At which share of B replaced by C does the lattice parameter c of LuYIr6B4 (P6/mmm) come to 6.3241 Å, within 0.0100 Å? Calculations with RPBE in VASP 6.6.1 answer this. At present, the runs are limited to 0, 25, 50, 75 and 100 %.

First, at 25 %: 6.3800 Å. The value is above the target. With only one run, the direction is not yet known, so 0 % is tried next and gives 6.3825 Å. Since the result moved in the wrong direction, 50 %, on the other side, is tried next and gives 6.3635 Å. Moving the same way, only further, the next run is at 75 % and gives 6.3526 Å. That step moved in the right direction without reaching the target. A run at 100 %, further on, gives 6.3026 Å. The search ends without a match. Results for the neighbouring settings 75 % and 100 % enclose the target of 6.3241 Å, yet both fall outside the tolerance. Of the two, 100 % comes closest, at 6.3026 Å. Linear interpolation places the target at about 89 %.